# Target band gap for GeTe (R3m) through adjustment of the pressure

This section describes a search: at which pressure does the band gap of GeTe (R3m) come to 0.434 eV, within 0.010 eV? The calculations were done with PBE, using CP2K 2026.2. Keep in mind that calculations can be run only at 0, 1, 2, 3 and 4 GPa, so the answer has to be one of these settings.

The search begins at 0 GPa, with a result of 0.613 eV.

Because the first run already sat at the end of the range and came out too high, every remaining setting lies on one side of it. We therefore continued with 2 GPa and obtained 0.502 eV.

Following a straight line through the last two runs leads to roughly 3.2 GPa. The closest available setting, 3 GPa, yields 0.435 eV.

This is within the tolerance, so the search ends here.